The task is to find, among 9 crystals of space group R3m, one whose longitudinal speed of sound is 4.8 km/s to within 0.1 km/s. Each candidate is calculated in turn with PBE in VASP.

Earlier calculations provide the volume per atom for all candidates, listed here.

| candidate | volume per atom (Å³) |
|---|---|
| NbCu3Se3S | 22.9 |
| Ga4SbAsP2 | 23.8 |
| BaTiO3 | 13.5 |
| Ga2In3AsP4 | 24.8 |
| AlBSbAs | 21.6 |
| Al3GaSb3As | 28.5 |
| ZnHgS2 | 23.4 |
| Al4GaAs4P | 23.0 |
| Si3SnC4 | 11.9 |

Earlier results for crystals of space group R3m show that those with a larger volume per atom mostly have a lower longitudinal speed of sound. We use this to guide the choice.

1. Our first calculation is for Si3SnC4, with a result of 9.2 km/s.
2. Since we are above the target, we move to a larger volume per atom. The candidate is Ga2In3AsP4 (24.8 Å³), and it gives 4.9 km/s.

This crystal meets the target of 4.8 km/s within the tolerance, so it is the one we were looking for. The search took two runs.